**Adjusting the pressure to reach a set Fermi velocity in PtBi (NiAs type)**

Using PBEsol in FLEUR, we determined the pressure required for the Fermi velocity of PtBi (NiAs type) to equal 9.043 ×10⁵ m/s within 0.007 ×10⁵ m/s. Runs are available at 0, 1.5, 3 and 4.5 GPa and at no other settings.

The first run was performed at 3 GPa and gave 9.089 ×10⁵ m/s. With the value too high and only one run available, the direction was uncertain, so a second calculation was carried out at 1.5 GPa. It gave 9.044 ×10⁵ m/s. The result is within the tolerance, and no further runs were needed. In total the search took two runs.